# Dependence of the mean nearest-neighbour distance of CaZn2Sb2 (P-3m1) on pressure

At what pressure does the mean nearest-neighbour distance of CaZn2Sb2 (P-3m1) come to 2.7869 Å, within 0.0010 Å? Calculations with r2SCAN in VASP answer this. Values exist only at 0, 0.5, 1, 1.5 and 2 GPa, with no intermediate settings.

The search starts at 0 GPa, with 2.7939 Å. The value so far is too high. Since pressure usually brings the atoms closer together, the next run uses 1 GPa, which gives 2.7793 Å.

A linear estimate places the target at about 0.48 GPa. The run at the nearest setting, 0.5 GPa, yields 2.7863 Å. This is within the tolerance of the target, and the search ends.

The following table lists all runs in chronological order.

| pressure (GPa) | mean nearest-neighbour distance (Å) |
|---|---|
| 0 | 2.7939 |
| 1 | 2.7793 |
| 0.5 | 2.7863 |